### Finding the share of Mg replaced by Zn that gives MgTe (zinc blende) a wanted mean nearest-neighbour distance

At which share of Mg replaced by Zn does the mean nearest-neighbour distance of MgTe (zinc blende) reach 2.73 Å, within 0.01 Å? To answer this, calculations with PET-OMat-S in UPET 0.3.1 are run at several settings. In answering it, we can draw only on calculations at 0, 25, 50, 75 and 100 %, the settings at which runs are possible.

At 25 %, the initial run gives a value of 2.75 Å. This is too high, and a single run does not tell us which way to move, so a second run is made at 50 %. It gives 2.73 Å. The run at 50 % gives 2.73 Å, which meets the target of 2.73 Å. In total, two runs were needed.